For SnSb (rock salt), the strain along [001] under uniaxial stress is sought at which the volume per atom equals 28.879 Å³ within 0.020 Å³. The search uses SCAN as implemented in VASP 6.6.1. Calculations can be run only at the following settings: -1, -0.5, 0, +0.5 and +1 %.

A first calculation at 0 % returns 28.665 Å³.

The value so far is too low. Since stretching a crystal usually gives it more volume, the next setting lies on the side this indicates, and +1 % gives 28.892 Å³.

This falls within tolerance, so the search is complete after two runs.

If the runs are interpolated, 28.879 Å³ itself would be reached at about +0.943 %.